For GaP (zinc blende), the question is which biaxial strain in the (001) plane gives an in-plane stress of -2.4 GPa, with a tolerance of 0.2 GPa. The runs use PBEsol in Quantum ESPRESSO. Calculations are available only at -1.6, -0.8, +0.8 and +1.6 %.

Starting at -0.8 %, the result is -1.2 GPa. So far the value is too high. It is known that more stretching needs more tensile stress, and this points to -1.6 % as the next setting. The calculation there gives -2.4 GPa. The target is reached within the tolerance, and the search finishes here.